**Dependence of the lattice parameter a of Ti3Mo2C2N3 (R3m) on pressure**

Calculations with PBEsol, performed in VASP, are used to determine the pressure at which Ti3Mo2C2N3 (R3m) attains a lattice parameter a of 2.9866 Å, within 0.0020 Å. The admissible settings for a run are limited to 0, 4, 8, 12 and 16 GPa.

A first calculation at 0 GPa gives a value of 2.9991 Å. At this stage the result was too high. It is known that pressure usually shortens the lattice parameters. Accordingly, the search moved to 4 GPa, where the calculated value was 2.9865 Å. This satisfies the tolerance. In total the search comprised two runs.